At which biaxial strain in the (0001) plane does Bi3SbTe6 (R3m) reach a band gap of 0.248 eV, within 0.005 eV? We answer that by running rev-vdW-DF2 calculations in Quantum ESPRESSO 7.5. Keep in mind that the choices are -1.5, -1, -0.5 and 0 %. We can't do a run at any other setting.

Our first run is at 0 %, and it comes out at 0.187 eV. Here the first run already used the outermost setting and landed too low. With only one side left to try, we take −0.5 %, and the result is 0.219 eV. If you draw a straight line through the last two points, it reaches the target near −0.95 %. So we go to −1 %, the closest available, and get 0.248 eV. This result meets the target within the tolerance, and with three runs made, we're finished.